### Finding the biaxial strain in the (0001) plane that gives MnPdBiSb (P3m1) a chosen density

Here we search for the biaxial strain in the (0001) plane that brings the density of MnPdBiSb (P3m1) to 9.349 g/cm³, to within 0.010 g/cm³. Each trial is a calculation with PET-OMat-S in UPET 0.3.1. Only -1.5, -0.75, 0, +0.75 and +1.5 % are available as settings for the runs, and any answer must be chosen from among them.

We begin with a first run at -0.75 %, which gives 9.290 g/cm³.

With a value that is too low, we can use what physics tells us to pick the next setting. In this case stretching a crystal usually lowers its density, which points toward -1.5 %, and that setting gives 9.344 g/cm³. This is close enough to 9.349 g/cm³ to count as a match, so no further runs are needed. In total we made two runs.